To find which of 13 crystals that contain rhodium reached a maximum atomic spin moment of 4.3 μB, within 0.2 μB, candidates were calculated singly with PBE+U in VASP. Below are the candidates together with their volume per atom, as found in earlier calculations.

```
candidate,structure,volume per atom (Å³)
Gd3Rh5B2,P4/mbm,16.2
Sr2VRhO6,Fm-3m,12.0
NaCoRhF6,P4_2nm,12.8
Mn3CdRh8O16,P-4m2,12.0
Gd2Ga8Rh,P4/mmm,19.3
Ca3FeRhO6,R-3c,12.2
Cr2RhP2O10,P2_1/c,11.7
Eu2GdRh7B2,P6_3/mmc,16.4
GdRhB2,Pnma,12.9
FeRh2O4,I4_1/amd,11.7
Gd2CdRh2Sn3,Cmcm,23.1
Gd2Rh5C4,Fmmm,13.4
Fe2AgRh3O8,R3m,11.8
```

The choice of candidates drew on a pattern seen earlier in crystals that contain rhodium: where the volume per atom was larger, the maximum atomic spin moment was mostly larger as well. The first candidate was Eu2GdRh7B2, with a maximum atomic spin moment of 6.9 μB. That was too high, so the next candidate had a smaller volume per atom: Ca3FeRhO6, with 12.2 Å³. It gave 4.2 μB. The match was close enough to 4.3 μB, and the search among the crystals ended with this one.